Matching a required Sommerfeld coefficient within crystals of space group Im-3m

Among 10 crystals of space group Im-3m, the aim is a Sommerfeld coefficient of 2.703 mJ/(K²·mol of atoms) (tolerance 0.100 mJ/(K²·mol of atoms)). Candidates are calculated one by one using PBEsol+DMFT in w2dynamics. Prior relaxation of the structures used r2SCAN. The calculations assume a paramagnet at 600 K. Below, each candidate is given with its maximum instantaneous d-shell moment from prior calculations.

```
candidate  max. instantaneous moment of a d shell (μB)
Hf3VCo4                                           2.41
AlNi4Ge3                                          0.95
V3Rh12Sb                                          1.86
Ga4Co3Ir                                          1.39
TiNi4Ge3                                          1.63
V7Pt                                              1.91
Ti3NbAl12                                         1.73
MnGa4Ir3                                          2.48
V7Cu                                              1.96
Pd3Sn7                                            0.72
```

Guided by earlier results for crystals of space group Im-3m, in which the Sommerfeld coefficient is mostly larger where the maximum instantaneous d-shell moment is larger, the search proceeds accordingly.

The first candidate is AlNi4Ge3, with a Sommerfeld coefficient of 1.069 mJ/(K²·mol of atoms).

Too low: the next candidate needs a larger maximum instantaneous d-shell moment. TiNi4Ge3, at 1.63 μB, yields 2.667 mJ/(K²·mol of atoms).

After two runs, this crystal is identified as the one sought.